Finding the shear strain between [001] and [010] that gives NaLiAl2O4 (C2/m) a desired mean nearest-neighbour distance

We ask at which shear strain between [001] and [010] the mean nearest-neighbour distance of NaLiAl2O4 (C2/m) reaches 1.9739 Å, within 0.0007 Å, and answer this with PBEsol calculations in the unnamed plane-wave code. Runs are available at 0, +1.2, +2.4 and +3.6 % and at no other settings.

The first run, at 0 %, gives 1.9877 Å. Because the first run was already at a limit of the range and came out too high, the remaining choices all fall on one side. +2.4 % was next in line and produced 1.9788 Å. A straight line through the last two runs reaches the target at about +3.7 %. The nearest available setting is +3.6 %, which gives 1.9739 Å. This meets the target of 1.9739 Å within the tolerance, which concludes the search.